**Finding the biaxial strain in the (0001) plane that gives PtMo (WC type) the right density**

The aim here is to find the biaxial strain in the (0001) plane at which the density of PtMo (WC type) reaches 16.56 g/cm³, within 0.03 g/cm³. Calculations with MEAM in LAMMPS provide the answer. Runs are available at -3, -2, -1 and 0 % and at no other settings.

A first calculation at −1 % yields 16.28 g/cm³. So far the result is too low. Physics offers a guide here: stretching a crystal usually lowers its density. Following that hint, the next run uses −2 % and yields 16.47 g/cm³. The direction was right and the distance too short. Going on to −3 % gives 16.63 g/cm³. In the end no setting hits the mark. The neighbouring settings −3 % and −2 % give results that bracket the target of 16.56 g/cm³, yet neither falls within the tolerance. The closer of the two is −3 %, at 16.63 g/cm³, and a straight line between the two results would reach the target at roughly −2.6 %.